Tuning the density of TlS (I4/mcm) by pressure

Calculations with PET-OMat-S in UPET are used to find the pressure at which TlS (I4/mcm) attains a density of 8.0 g/cm³, to within 0.1 g/cm³. Runs can be carried out at 0, 2, 4 and 8 GPa, and at no other setting.

The search begins at 0 GPa, where the result is 7.1 g/cm³.

It is known that pressure raises the density. As the result so far is too low, the search moves to 4 GPa, where the value is 8.0 g/cm³. This value lies within the tolerance of the target, so the search stops here.